The question is at which strain along [001] under uniaxial stress the minimum direct gap of AlGaIn4N6 (Cm) reaches 0.39 eV, within 0.01 eV. I answered it with PBE calculations in GPAW 26.7.0. The crystal structures were relaxed with PBEsol beforehand, and these calculations use those geometries. Only -2, -1, 0, +1 and +2 % are available as settings for the runs.

I started at 0 %, which gives 0.42 eV. Too high, and one result says nothing about the direction. The next run, at +2 %, gives 0.35 eV. From the last two runs, a linear estimate lands at about +0.9 %. At +1 %, the closest setting available, the result is 0.39 eV. That result is within the tolerance of the target, which ends the search.

Here are all the runs described above, in the order they were made:

```
strain (%)  minimum direct gap (eV)
0                              0.42
2                              0.35
1                              0.39
```